**Determination of the biaxial strain in the (0001) plane that gives ZnTe (P6_422) a prescribed mean nearest-neighbour distance**

The aim is to establish the biaxial strain in the (0001) plane for which the mean nearest-neighbour distance of ZnTe (P6_422) lies within 0.0009 Å of 2.7203 Å. To this end, runs at several settings were made with MACE-MPA-0 in MACE 0.3.16. Only the settings 0, +0.75, +1.5 and +2.25 % are accessible to calculation.

A first calculation at 0 % yields 2.7141 Å. At this stage the result is too low. It is known that stretching a crystal usually moves its atoms apart, and the search therefore moves to +0.75 %, where the value is 2.7198 Å. This value lies within the tolerance, so no further runs are needed.